At which pressure does the lattice parameter b of In12CuAg2Au (Pmm2) come to 5.879 Å, within 0.002 Å? We answer this with PBEsol calculations in VASP. Calculations are available only at 0, 0.5, 1 and 2 GPa.

We begin at 0 GPa, which gives 5.920 Å. The value so far is too high. Since pressure usually shortens the lattice parameters, the next run used 1 GPa, which gave 5.897 Å. From the last two runs, a linear estimate puts the target at about 1.78 GPa. The closest available setting is 2 GPa, which gives 5.878 Å. The result meets the target of 5.879 Å within the tolerance, ending the search after three runs.